For SiC (zinc blende), the strain along [110] under uniaxial stress is sought at which the mean nearest-neighbour distance equals 1.889 Å to within 0.001 Å. The runs use optB88-vdW in CP2K. Calculations can be done at -2.4, -1.6, -0.8 and 0 % and at no other setting.

The first value, obtained at 0 %, is 1.895 Å. It is known that stretching a crystal usually moves its atoms apart. With the current value too high, the search continues at -1.6 %, which yields 1.882 Å.

By a linear estimate from the last two runs, the target lies at about -0.74 %. The next run is at -0.8 %, the nearest available setting, and gives 1.889 Å. The result lies close enough to 1.889 Å, so the search stops after three runs.